**Choosing the share of Ga replaced by Al for a wanted lattice parameter a of GaIn3TeSe3 (P3m1)**

Which share of Ga replaced by Al brings the lattice parameter a of GaIn3TeSe3 (P3m1) to 4.027 Å, within 0.001 Å? PBE+D3(BJ) calculations in GPAW 26.7.0 give the answer. The only available settings are 0, 33.3, 66.7 and 100 %.

Starting at 0 % gives 4.034 Å.

Because the first run already sits at the end of the available range and its result is too high, the search continues on the one remaining side with 33.3 %, which yields 4.027 Å.

The target, 4.027 Å, is reached within tolerance, so the search ends here after two runs.